### On the biaxial strain in the (100) plane required for a given volume per atom of InAlSb2 (Pmn2_1)

The task is to find the biaxial strain in the (100) plane at which the volume per atom of InAlSb2 (Pmn2_1) reaches 32.4 Å³, within 0.1 Å³. This is answered by calculations with PBEsol in VASP 6.6.1. A run may be performed at each of the settings -1.5, -0.75, 0, +0.75 and +1.5 %, but at no other setting.

A first run is made at 0 %. It gives 31.8 Å³.

The result so far is too low, and since stretching a crystal usually gives it more volume, the setting +0.75 % is the appropriate next step. It gives 32.1 Å³.

Drawing a straight line through the last two points puts the target near +1.50 %. The next run is therefore made at +1.5 %, the nearest available setting, and gives 32.4 Å³.

This is within the tolerance, and the search ends here.